### Finding the biaxial strain in the (110) plane that gives YGaN2 (P-4m2) a chosen volume per atom

Our target is a volume per atom of 14.40 Å³ for YGaN2 (P-4m2), with a tolerance of 0.01 Å³. The setting we vary is the biaxial strain in the (110) plane, and each run uses PBEsol in Quantum ESPRESSO. In this workflow the setting can take the values -0.75, 0, +0.75 and +1.5 % and nothing in between.

Our first setting is 0 %. The result is 14.46 Å³. So far the result is too high, and stretching a crystal usually gives it more volume. The search therefore moves to -0.75 %, on the side that corrects this, and obtains 14.39 Å³. Since this is close enough to 14.40 Å³, within the tolerance, no further runs are needed. The search took two runs in total. Interpolating between the runs, the value would be exactly 14.40 Å³ at about -0.643 %.